Calculations with VASP 6.6.1 at the HSE06 level were carried out candidate by candidate to find which of 9 crystals that contain antimony has a minimum direct gap of 4.05 eV within 0.08 eV. The following table collects the volumes per atom of the candidates, which are known from earlier calculations.

```
candidate	structure	volume per atom (Å³)
B2SbAs	Cm	15.66
Ga3InSb4	P-43m	30.36
InCdSbSe	R3m	32.23
Ba2BiSbO6	R-3	15.63
ScAg2SbS4	P2/m	20.41
NbRuSb	half-Heusler	19.10
Ca8Bi3SbO2	Amm2	26.44
ZnAlSbSe	R3m	26.39
Ba2Ca2BiSbS	I4mm	35.93
```

Earlier results for crystals that contain antimony show that those with a larger volume per atom mostly have a smaller minimum direct gap. This guides the choice among the candidates. The first candidate is Ca8Bi3SbO2, with a calculated minimum direct gap of 1.81 eV. Since the result falls short of the target, we moved to a smaller volume per atom and calculated Ba2BiSbO6 (15.63 Å³), obtaining 4.00 eV. Since this lies within the tolerance, this crystal is the one that was looked for, and two runs were needed in all.